Here's the question. At what thickness of a film with (001) faces does the band gap of SiGeN2O (P2_1) reach 2.678 eV, within 0.020 eV? We answer it with PBEsol calculations in the unnamed plane-wave code. We can't pick any setting we like. We can run at 4.8, 9.6, 14.4 and 19.2 Å, and only there.

We start at 4.8 Å. That gives 2.492 eV. Too low at the extreme setting. So we can drop that end and look only the other way. 9.6 Å is next. The result is 2.675 eV. That is close enough to 2.678 eV. The search is done after two runs.